### Tuning the mean nearest-neighbour distance of PbTe (CsCl type) by pressure

To find the pressure at which PbTe (CsCl type) had a mean nearest-neighbour distance of 3.3509 Å, within 0.0050 Å, a series of PET-MAD-S 1.6 calculations was run in UPET 0.3.1. Only the settings 0, 1.5, 3 and 4.5 GPa were available for the runs.

The search began at 0 GPa, which gave 3.4589 Å. At this stage the result was too high. It is known that pressure usually brings the atoms closer together, so the search moved to 1.5 GPa. There the value was 3.4173 Å. A straight line through the last two runs reached the target at about 3.9 GPa. The nearest available setting was 4.5 GPa, which gave 3.3504 Å. That value was close enough to 3.3509 Å, and no further runs were made. In total the search took three runs.